### Searching among crystals of space group Pmm2 for a wanted maximum zone-centre phonon frequency without LO shift

Which of 12 crystals of space group Pmm2 has a maximum zone-centre phonon frequency without LO shift of 600.06 cm⁻¹, within 20.00 cm⁻¹? We calculate the maximum zone-centre phonon frequency without LO shift with PBEsol in VASP 6.6.1, one candidate at a time. Before we start, it helps to look at the mean nearest-neighbour distance of each candidate, which is known from earlier calculations.

| candidate | mean nearest-neighbour distance (Å) |
|---|---|
| YCuSO | 2.16 |
| Sr2ScNbO6 | 2.10 |
| Si3SnC4 | 1.92 |
| Ag2AuPd | 2.80 |
| CoNiSiGe | 2.34 |
| ZrHfSO3 | 2.09 |
| Zn4TeSe2S | 2.43 |
| AlInAsP | 2.45 |
| NaZn2TlF6 | 2.15 |
| ScNbPb2O6 | 2.04 |
| ZnAg6Sn | 2.84 |
| Na2ZnGeO4 | 2.03 |

Earlier results tell us something helpful about crystals of space group Pmm2: those with a larger mean nearest-neighbour distance mostly have a lower maximum zone-centre phonon frequency without LO shift. We let this guide the search.

1. Our first calculation is for Ag2AuPd, with a result of 187.83 cm⁻¹.
2. To bring the value up toward the target, we try YCuSO, with a smaller mean nearest-neighbour distance of 2.16 Å. The result is 482.55 cm⁻¹.
3. We are below the target, so we go to Na2ZnGeO4, whose mean nearest-neighbour distance of 2.03 Å is smaller. This gives 612.39 cm⁻¹.

This crystal matches the target closely enough, and the search is complete.